Solving for the strain along [0001] under uniaxial stress at which GaN (wurtzite) reaches a target density

We seek the strain along [0001] under uniaxial stress at which GaN (wurtzite) has a density of 5.83 g/cm³, within 0.01 g/cm³. The calculations use PET-OMat-S in UPET. We can run the calculation at -2, -1, 0, +1 and +2 %, and at no other setting.

First run: at 0 %, the value is 5.91 g/cm³. The value so far is too high. We know that stretching a crystal usually lowers its density. The next setting is therefore +2 %. It gives 5.83 g/cm³. The target of 5.83 g/cm³ is met within the tolerance. The search stops here.